**Screening crystals of space group Imm2 that contain arsenic by minimum optical phonon frequency**

Sought is a crystal among 15 crystals of space group Imm2 that contain arsenic whose minimum optical phonon frequency lies within 5 cm⁻¹ of 34 cm⁻¹. Calculations use PET-OMAD-S in UPET 0.3.1, one candidate after another. Given data: the bulk modulus of every candidate, taken from earlier calculations.

| candidate | bulk modulus (GPa) |
|---|---|
| Al2BAsP2 | 94 |
| GaIn4As5 | 54 |
| Al2In3As5 | 58 |
| Ga2BAs2P | 86 |
| GaIn2Sb2As | 45 |
| Ga2In3Sb3As2 | 48 |
| Al2InAs3 | 62 |
| TiWAsP | 179 |
| Ga3In2As3N2 | 86 |
| Al2Ga2InAs5 | 63 |
| Nb2AsP | 167 |
| Al2BAs2P | 88 |
| TiSnAs2Te2 | 59 |
| In2B3As5 | 89 |
| Nb6AsP5 | 174 |

For crystals of space group Imm2 that contain arsenic, earlier results suggest that a higher bulk modulus mostly comes with a higher minimum optical phonon frequency. The candidates are picked with this in mind.

Candidate one, Al2BAsP2, has a minimum optical phonon frequency of 133 cm⁻¹.

Since the value is too high, the search moves to a lower bulk modulus. The choice is GaIn2Sb2As (45 GPa), which gives 37 cm⁻¹.

Since this result meets the target within the tolerance, this crystal is the answer.